Using PBE+D3 in SIESTA 5.4.2, we will calculate the volume per atom of 13 crystals that contain sodium one by one until we find one at 32.081 Å³, allowing a deviation of 0.800 Å³.

We already know the mean atomic mass of all candidates. It is listed below.

| candidate | structure | mean atomic mass (u) |
|---|---|---|
| Na6CdBr8 | Fm-3m | 59.31 |
| NaNO3 | R-3c | 17.00 |
| KNaH2O2 | Pm | 16.02 |
| NaMgF3 | Pnma | 20.86 |
| Na6CdCl8 | Fm-3m | 35.60 |
| Na2CO3 | C2/m | 17.66 |
| NaPTeSe | P3m1 | 65.13 |
| Na4SiGeO6 | Cm | 24.06 |
| Na2ZnSiO4 | C222_1 | 25.43 |
| KNaLi2I2Cl2 | R3m | 50.08 |
| CsNaH2O2 | Pm | 31.65 |
| Na6AsPS8 | P-4 | 31.27 |
| NaI | rock salt | 74.95 |

Earlier results for crystals that contain sodium show that those with a higher mean atomic mass mostly have a larger volume per atom. We can use this to guide the choice.

To start, we calculate KNaLi2I2Cl2 and obtain 27.116 Å³.

Because the result is too low, we choose NaPTeSe, whose mean atomic mass of 65.13 u is higher. Its result is 31.716 Å³.

That value is close enough to the target of 32.081 Å³, and this crystal is the one the search was after. It took two runs.